The goal is a maximum zone-centre phonon frequency without LO shift of 162.8 cm⁻¹, within 0.8 cm⁻¹, for YSn3 (Cu3Au type), and the setting we vary is the strain along [111] under uniaxial stress. All runs use r2SCAN in the unnamed plane-wave code. Runs are only possible at the following settings: -3.6, -2.4, -1.2 and 0 %.

The search begins at 0 %, where the value is 146.8 cm⁻¹. The first run used the setting at the very end of the range, and its result came out too low. That leaves only the settings on one side of it, so the next run used −1.2 %, which gave 152.1 cm⁻¹. Drawing a straight line through the last two results puts the target near −3.6 %, so we run at −3.6 %, the closest setting available, and get 162.6 cm⁻¹. This meets the tolerance, and the search is finished.